**On the strain along [0001] under uniaxial stress at which CuPt (R-3m) attains a set volume per atom**

Sought: the strain along [0001] under uniaxial stress at which the volume per atom of CuPt (R-3m) reaches 13.75 Å³, within 0.01 Å³. This is answered by calculations with MEAM in LAMMPS 22 Jul 2025. Runs are restricted to the settings -1, 0, +1 and +2 %.

First, +2 % is tried, giving 13.95 Å³.

So far the result is too high. It is known that stretching a crystal usually gives it more volume. The next setting was therefore +1 %, which gave 13.88 Å³.

A straight line through the two latest results meets the target at about −0.9 %. The setting −1 % is taken as nearest and gives 13.76 Å³.

The target of 13.75 Å³ is met within the tolerance. The search is complete after three runs.